At what pressure does ReSnS4 (P3m1) arrive at a lattice parameter a of 3.5068 Å, give or take 0.0010 Å? The search below answers this with rev-vdW-DF2 calculations in VASP 6.6.1. Because runs can only be performed at 0, 0.5, 1 and 1.5 GPa, the question comes down to choosing among these settings.

The search begins at 0 GPa, where the result is 3.5257 Å. It is known that pressure usually shortens the lattice parameters. Since the value found so far is too high, the search shifts accordingly to 0.5 GPa, where the result is 3.5193 Å. A straight line through the last two runs reaches the target at about 1.48 GPa. The nearest available setting is 1.5 GPa, which gives 3.5065 Å. That is within the tolerance, so the search ends there, after three runs.